Target formation energy across crystals of 5 elements

Which of 14 crystals of 5 elements has a formation energy of −1.4466 eV/atom, within 0.0500 eV/atom? The formation energy is calculated with PBE+D3(BJ) in VASP 6.6.1, one candidate at a time. Earlier calculations provide these volumes per atom for the candidates:

| candidate | structure | volume per atom (Å³) |
|---|---|---|
| Bi3Sb4AsTe6Se6 | Pm | 29.0 |
| AlGa3In4Se5S3 | Pm | 25.8 |
| KYScTaO6 | P4mm | 13.0 |
| Pt4Sn4Te3Se5S8 | Cm | 22.0 |
| Rb3KSe2Br6Cl6 | R3m | 30.1 |
| Bi2Sb2Te2SeS3 | Pm | 27.7 |
| ZrTaNbPtS8 | P2/m | 19.4 |
| Ga3In9TeSe9S2 | P31m | 28.1 |
| AlGaIn2Se3S | P3m1 | 26.0 |
| GaInBi4Sb2Te12 | Pm | 31.6 |
| Al4Ga2Sb3As2P | Pm | 25.3 |
| Sr2CdCu2Bi2O8 | I4/mmm | 14.4 |
| Al3GaAg4Se4O4 | R3m | 16.8 |
| Nb2Mo2Te3Se2S3 | Pm | 21.0 |

The choice draws on earlier results for crystals of 5 elements: there, a larger volume per atom usually comes with a higher formation energy.

Candidate one is Bi3Sb4AsTe6Se6, at −0.2267 eV/atom.

Too high, so the search moves to a smaller volume per atom and takes ZrTaNbPtS8 (19.4 Å³), which yields −1.0108 eV/atom.

Linear estimate: a volume per atom of about 14.1 Å³. Nearest remaining candidate: Sr2CdCu2Bi2O8, at 14.4 Å³, giving −1.4318 eV/atom.

This crystal is the one sought, and the search ends.